We want the strain along [001] under uniaxial stress at which CuO (P4_2/mmc) has a Fermi velocity of 2.874 ×10⁵ m/s, give or take 0.007 ×10⁵ m/s. To find it we run PBE calculations with Quantum ESPRESSO. Now, runs can be done at -1.5, -0.75, 0, +0.75 and +1.5 %, but not at any other setting.

First we try 0 %. That gives 2.911 ×10⁵ m/s.

That is too high, and from a single run we can't tell which way to move, so the second run goes at −1.5 %. It gives 2.982 ×10⁵ m/s.

A straight line through the last two runs reaches the target at about +0.78 %. The nearest setting we can use is +0.75 %, and it gives 2.877 ×10⁵ m/s.

That is close enough, and with three runs made the search is finished.

Here are all of those runs again, listed in the order we did them.

```json
[
  {"strain (%)": 0, "mean Fermi velocity (×10⁵ m/s)": 2.911},
  {"strain (%)": -1.5, "mean Fermi velocity (×10⁵ m/s)": 2.982},
  {"strain (%)": 0.75, "mean Fermi velocity (×10⁵ m/s)": 2.877}
]
```